This search looks for the pressure that gives SrGeO3 (R32) a change in volume per atom of −12.072 %, within 0.400 %. All runs use MACE-MPA-0 in MACE. The available settings are 5, 10, 15 and 20 GPa. No others can be run.

At 15 GPa, the first calculation gives −9.575 %. This is too high. One run does not show which way to go, so a second run is made at 5 GPa. It gives −3.750 %. A straight line through the last two runs reaches the target at about 19.3 GPa. The nearest available setting is 20 GPa. It gives −11.968 %. This is close enough. The search is complete after three runs.